Using PBEsol in Quantum ESPRESSO 7.5, we searched for the pressure at which the minimum direct gap of Li2TaNbO6 (P4/m) came to 2.170 eV, within 0.009 eV. The crystal structures used here had been relaxed beforehand with PBE. Calculations could be done only for the settings 0, 5, 10 and 20 GPa, and no values between or beyond these were available.

The first setting tried was 0 GPa, and the result was 2.354 eV.

With the first result too high at the outermost setting, only one direction was left to search. I then ran 5 GPa, and it gave 2.307 eV.

A straight line through the last two runs reached the target at about 19.6 GPa. The nearest available setting was 20 GPa, which gave 2.176 eV.

Since this lay within the tolerance, no further runs were needed, and three runs had been made in total.

For reference, the runs from this section were collected in the following table in the order they were made.

| pressure (GPa) | minimum direct gap (eV) |
|---|---|
| 0 | 2.354 |
| 5 | 2.307 |
| 20 | 2.176 |